**Selecting from crystals that contain niobium by density**

Which of 10 crystals that contain niobium has a density of 15.84 g/cm³, within 0.20 g/cm³? We answer this one candidate at a time. Each calculation uses PET-OMat-S in UPET 0.3.1.

For every candidate, the mean atomic mass is already known. It is listed below.

| candidate | structure | mean atomic mass (u) |
|---|---|---|
| TiNb5Ru7W | Amm2 | 100 |
| TaNbSi2 | R-3m | 83 |
| TaNb2W5 | I4/mmm | 161 |
| Ta3Nb2 | I4/mmm | 146 |
| Hf2Nb2RuN5 | R3m | 71 |
| HfNbN2 | P-3m1 | 75 |
| TiNbCoRu | P4mm | 75 |
| Ta2NbN3 | P6_3/mmc | 83 |
| TaNbWC3 | I4mm | 82 |
| NbSiCN | R3m | 37 |

We limit the rule to crystals that contain niobium. For these, earlier results show that a higher mean atomic mass mostly means a higher density. The next candidate is chosen accordingly. First candidate: HfNbN2, with a density of 11.02 g/cm³. Too low. The next candidate needs a higher mean atomic mass. We take Ta3Nb2, at 146 u. The result is 13.25 g/cm³. The value is too low. We choose TaNb2W5, whose mean atomic mass is higher, at 161 u. It returns 15.84 g/cm³. This matches the target of 15.84 g/cm³. The crystal sought is found after three runs.